## How the thickness of a film with (11-20) faces sets the surface energy of IrRu (R-3m)

Using Quantum ESPRESSO 7.5 with PBEsol, we search for the thickness of a film with (11-20) faces at which the surface energy of IrRu (R-3m) equals 3.396 J/m² to within 0.005 J/m². For this question, results are available only for 4, 5.4, 6.7 and 8.1 Å.

We start with 8.1 Å and obtain 3.412 J/m².

Too high at the first, end-of-range setting. That leaves settings on one side only. The next, 6.7 Å, gives 3.408 J/m².

The direction was right, but the target is not yet reached. Going on to 5.4 Å, we obtain 3.393 J/m².

So 5.4 Å is the answer, with a value of 3.393 J/m². We needed three runs to reach it.